Using VASP 6.6.1 and PBE+D3(BJ), we sought the biaxial strain in the (0001) plane at which the strain normal to the plane of VAsCl (P3m1) comes to 0.93 %, with a tolerance of 0.20 %. The calculations are limited to -2, -1, +1 and +2 %.

First result: −2.36 %, at +2 %. With the value too low and given that a crystal that is stretched in a plane usually gets thinner across it, the search continues at −1 %: 0.83 %. The target, 0.93 %, is met within tolerance, and the search ends.